**Mean nearest-neighbour distance of MnCoAs2 (Pmn2_1) as a function of pressure**

At which pressure does the mean nearest-neighbour distance of MnCoAs2 (Pmn2_1) reach 2.3118 Å, within 0.0020 Å? We answer this with PBE calculations in GPAW 26.7.0. The accessible settings are restricted to 0, 4, 8, 12 and 16 GPa.

The run at 0 GPa returns 2.3416 Å.

The current value is too high, and pressure usually brings the atoms closer together. The search therefore moves to 8 GPa, with 2.3132 Å. This is within tolerance, and the search ends.